Calculations with PBEsol in VASP were used to find the biaxial strain in the (001) plane giving FeNi (P4/mmm) a net spin moment per atom of 1.483 μB, within 0.007 μB. The set of settings was fixed in advance at -4.5, -3, -1.5 and 0 %, so runs could be made at these values only.

A first run at 0 % gave 1.571 μB. With the first run already at the end of the available settings and its result too high, only one side was left to search. The run at −3 % followed and gave 1.495 μB. The step had helped but fell short, and a run further on at −4.5 % gave 1.462 μB. No setting met the tolerance. The target of 1.483 μB lay between the results for the neighbouring settings −4.5 % and −3 %, but neither was close enough. The closer of the two was −3 %, with 1.495 μB. A straight line between the two results reached the target at about −3.5 %.

A record of all runs, in the order in which they were performed, is given below.

```
strain (%)  net moment per atom (μB)
0                              1.571
−3                             1.495
−4.5                           1.462
```